Finding the biaxial strain in the (001) plane at which K2Te (antifluorite) reaches a target mean nearest-neighbour distance

For K2Te (antifluorite), where does the mean nearest-neighbour distance hit 3.509 Å, to within 0.003 Å, as we vary the biaxial strain in the (001) plane? We find out with WC in GPAW 26.7.0. We're limited here, because the only settings available for a run are -2, -1, 0, +1 and +2 %.

First we try -2 %. That gives 3.479 Å. What we have so far is too low. Physics helps here: stretching a crystal usually moves its atoms apart. Following that, the next setting is -1 %, and it gives 3.493 Å.

From the last two runs, a straight line suggests about +0.1 %. So 0 % is next, being the nearest we have, and it comes out at 3.507 Å. That is close enough, and with three runs made the search is finished.